Density of Zr3HfO8 (Pmmm) as a function of pressure

The question addressed here is which pressure gives Zr3HfO8 (Pmmm) a density of 7.27 g/cm³, with a tolerance of 0.01 g/cm³. The answer is obtained from optB88-vdW calculations in SIESTA 5.4.2. Runs can be carried out at 0, 3, 6 and 9 GPa only.

The first run, at 0 GPa, gives 7.19 g/cm³.

With the value too low, the relation that pressure raises the density determines the side on which to continue. The run at 3 GPa returns 7.27 g/cm³. This result is within the tolerance, and the search ends after two runs.